Finding the biaxial strain in the (0001) plane that gives InFe2Co4Si (R-3m) a desired mean nearest-neighbour distance

We want to find the biaxial strain in the (0001) plane at which InFe2Co4Si (R-3m) has a mean nearest-neighbour distance of 2.376 Å, to within 0.001 Å, using PBE calculations in VASP 6.6.1. Calculations are available only at the following settings: 0, +1, +2 and +3 %.

At 0 %, the first run gives 2.392 Å. Starting at the limit of the range, the first run gave too high a value. The remaining settings all lie on one side of it. Of these, +1 % comes next. Its run gives 2.387 Å. From a linear estimate based on the last two runs, the target should be reached near +3.2 %. The closest setting we can use is +3 %, and it yields 2.376 Å. At +3 % we obtain 2.376 Å, which meets the target. The search needed three runs.